**Control of the band gap of LiBO2 (P2_1/c) by strain along [001] under uniaxial stress**

We sought the strain along [001] under uniaxial stress at which the band gap of LiBO2 (P2_1/c) reaches 7.45 eV, within 0.01 eV, using HSE06@PBE calculations in GPAW. The geometries come from an earlier relaxation with PBEsol. No setting other than -2.25, -1.5, -0.75 and 0 % is accessible to the calculations.

A first calculation at -1.5 % yielded 7.58 eV. The result exceeded the target. A second run at 0 % was needed to see which way to move, and it gave 7.45 eV. This lies within the tolerance of the target value. No further runs are needed.